**Finding the biaxial strain in the (10-10) plane that gives SiGe (P-6m2) the required band gap**

This search finds the biaxial strain in the (10-10) plane that brings the band gap of SiGe (P-6m2) to 0.830 eV, with a tolerance of 0.006 eV. All runs were done with HSE06 in PySCF. The structures used here were first relaxed with PBE. The tabulated values were then calculated on those fixed structures. Keep in mind that the calculations are available at -1.5, -1, -0.5 and 0 % and at no other settings.

We start at 0 %. This gives 0.952 eV. Starting from an extreme setting, the first result was too high. Settings on that side are exhausted by definition, so we move inward to -0.5 %. The result there is 0.930 eV. The last step went the right way but not far enough. Going further, to -1 %, gives 0.895 eV. A straight line through the last two runs reaches the target at about -1.93 %. The nearest available setting is -1.5 %, which gives 0.834 eV. This falls inside the tolerance, so no further runs are needed. In total the search took four runs.